## The defect formation energy of carbon interstitials: a search for a given value

This search aimed to find, among 11 carbon interstitials, one whose defect formation energy came within 0.1 eV of 1.7 eV. Each candidate was calculated in turn with PBE using the unnamed plane-wave code. The table below lists the maximum shift of a host atom of the candidates, as obtained in earlier calculations.

<table>
<tr><th>candidate</th><th>crystal structure</th><th>defect</th><th>max. shift of a host atom (Å)</th></tr>
<tr><td>Ta3Ge</td><td>Pm-3n</td><td>C interstitial, cell of 33 atoms</td><td>0.54</td></tr>
<tr><td>TaMoN2</td><td>P-3m1</td><td>C interstitial, cell of 33 atoms</td><td>0.61</td></tr>
<tr><td>Ni4Si3Ge</td><td>Pm</td><td>C interstitial, cell of 33 atoms</td><td>0.23</td></tr>
<tr><td>Ge</td><td>R-3</td><td>C interstitial, cell of 33 atoms</td><td>0.86</td></tr>
<tr><td>TiNbGe4</td><td>Amm2</td><td>C interstitial, cell of 31 atoms</td><td>0.23</td></tr>
<tr><td>Be12Pt</td><td>I4/mmm</td><td>C interstitial, cell of 53 atoms</td><td>0.53</td></tr>
<tr><td>ZrSi</td><td>Pnma</td><td>C interstitial, cell of 33 atoms</td><td>0.20</td></tr>
<tr><td>Zr2Al</td><td>I4/mcm</td><td>C interstitial, cell of 25 atoms</td><td>0.26</td></tr>
<tr><td>Mn3Fe3Ge2</td><td>Amm2</td><td>C interstitial, cell of 33 atoms</td><td>0.14</td></tr>
<tr><td>ZrTiSi4</td><td>F222</td><td>C interstitial, cell of 37 atoms</td><td>0.28</td></tr>
<tr><td>Sb</td><td>R-3m</td><td>C interstitial, cell of 33 atoms</td><td>0.67</td></tr>
</table>

Among carbon interstitials, earlier results had shown that a larger maximum shift of a host atom was mostly accompanied by a higher defect formation energy. I used this to choose the next candidate.

The calculation for the C interstitial in TiNbGe4, the first candidate, gave 2.6 eV. The value exceeded the target, and the C interstitial in Mn3Fe3Ge2, whose maximum shift of a host atom of 0.14 Å was smaller, was calculated next. It gave 0.1 eV. Based on a linear estimate from the last two results, the target corresponded to a maximum shift of a host atom of about 0.20 Å. Next came the C interstitial in ZrSi, the nearest remaining candidate (0.20 Å), which gave 1.7 eV. This was the crystal that had been sought, and the search ended there.